Screening crystals of space group P-3m1 for elastic constant C13

Exercise: which of 13 crystals of space group P-3m1 has an elastic constant C13 of 117.0 GPa, within 6.0 GPa? The elastic constant C13 is calculated one candidate at a time with PET-OMat-S in UPET.

The table lists the mean nearest-neighbour distance of every candidate, taken from earlier calculations.

```
candidate   mean nearest-neighbour distance (Å)
CrMoN2                                     2.08
CoCu2                                      2.51
Sm2TeS2                                    2.88
NaLiAg2Te2                                 2.95
CaV2As2                                    2.59
Au5Pd3Sn8                                  2.80
HfTaVC3                                    2.19
Ba2SrSi6                                   2.72
Nb2InAsS4                                  2.54
MnWSb2                                     2.77
Mg2ZnTeSe2                                 2.78
Cs2MnNiI6                                  3.07
Co3Ni2Ir                                   2.50
```

Earlier results for crystals of space group P-3m1 show that those with a larger mean nearest-neighbour distance mostly have a lower elastic constant C13. This guides the choice of the next candidate.

The first candidate is HfTaVC3. Its elastic constant C13 comes out as 159.3 GPa. This result is too high. A crystal with a larger mean nearest-neighbour distance is tried next. That is Co3Ni2Ir, with a mean nearest-neighbour distance of 2.50 Å. It gives 113.8 GPa. Since this agrees with the target 117.0 GPa, the crystal sought has been found.